**A search among crystals that contain oxygen for a given Young's modulus**

The target is a Young's modulus of 220.0 GPa, within 7.0 GPa. There are 11 crystals that contain oxygen to choose from. Each is calculated in turn with PBEsol in VASP 6.6.1.

Earlier calculations give the formation energy of each candidate. The table lists these values.

<table>
<tr><th>candidate</th><th>structure</th><th>formation energy (eV/atom)</th></tr>
<tr><td>HfWO5</td><td>Pmma</td><td>-2.722</td></tr>
<tr><td>RbHf2AlO6</td><td>P4/mmm</td><td>-2.989</td></tr>
<tr><td>NaCeTi2O6</td><td>Fm-3m</td><td>-3.045</td></tr>
<tr><td>Ba4SeO3</td><td>Pm-3m</td><td>-2.201</td></tr>
<tr><td>Sr2NiMoO6</td><td>Fm-3m</td><td>-2.324</td></tr>
<tr><td>YGaIn2O6</td><td>P-6m2</td><td>-2.115</td></tr>
<tr><td>Ca2TiSiO6</td><td>P4/mmm</td><td>-3.091</td></tr>
<tr><td>GaCuO2</td><td>P6_3/mmc</td><td>-1.407</td></tr>
<tr><td>Ba2BiSbCl2O4</td><td>Amm2</td><td>-2.156</td></tr>
<tr><td>Y2SO2</td><td>P-3m1</td><td>-3.319</td></tr>
<tr><td>Al2CO</td><td>R3m</td><td>-1.105</td></tr>
</table>

Among crystals that contain oxygen, a higher formation energy mostly goes with a lower Young's modulus. This follows from earlier results and guides the search.

Ca2TiSiO6 is the first candidate. It gives 325.3 GPa. Since the value is too high, we move to a higher formation energy. The candidate is YGaIn2O6 (-2.115 eV/atom), which gives 130.6 GPa. The last two results, on a straight line, put the target near -2.563 eV/atom in formation energy. The nearest remaining candidate, HfWO5 (-2.722 eV/atom), gives 224.3 GPa. This is the crystal we were looking for. No more candidates are needed.